## Finding the share of Ca replaced by Mg that gives Ca3P2O8 (R-3m) a chosen mean nearest-neighbour distance

At which share of Ca replaced by Mg does the mean nearest-neighbour distance of Ca3P2O8 (R-3m) reach 1.67 Å? We allow a tolerance of 0.01 Å and find the answer with PBEsol calculations in VASP. Only the following settings are open to us for calculations: 0, 33.3, 66.7 and 100 %. Any answer must come from one of these.

Our first calculation is at 33.3 %, and the result is 1.69 Å. We are too high so far. A single run does not show which way to go, so a second run at 0 % is needed. It gives 1.72 Å. The last two runs define a straight line, and that line reaches the target near 55 %. The closest setting on offer is 66.7 %. It gives 1.67 Å. We have reached 1.67 Å within the tolerance, and the search ends here.